At which strain along [100] under uniaxial stress does the mean nearest-neighbour distance of Bi4AsIO4 (C2/m) reach 2.4595 Å, within 0.0005 Å? This is answered by calculations with PBEsol in Quantum ESPRESSO 7.5. For this question, the available settings are 0, +0.75, +1.5 and +2.25 % only.

Starting at 0 %, the calculation gives 2.4507 Å. So far the value is too low. It is known that stretching a crystal usually moves its atoms apart. The search therefore moves to +1.5 %, with the result 2.4566 Å. The last two results, joined by a straight line, meet the target at about +2.24 %. At +2.25 %, the available setting closest to this, the result is 2.4598 Å. The target is reached within the tolerance after three runs, and the search ends here.

The table that follows summarizes every run above, ordered as performed.

```
strain (%)	mean nearest-neighbour distance (Å)
0	2.4507
1.5	2.4566
2.25	2.4598
```